The task in this entry is to find the pressure at which the lattice parameter a of TaAlRu2 (Heusler) comes to 6.07 Å, with a tolerance of 0.01 Å. I use PBE in VASP 6.6.1. For this question I am restricted to runs at 0, 5, 10 and 15 GPa.

At 0 GPa the result is 6.18 Å. Because pressure usually shortens the lattice parameters, a value that is too high tells me which side to search. I choose 10 GPa and obtain 6.11 Å. Drawing a straight line through the two latest results, I expect the target at roughly 15.7 GPa. The nearest setting I can use is 15 GPa. It gives 6.07 Å. This result lies close enough to 6.07 Å, and the search ends after three runs.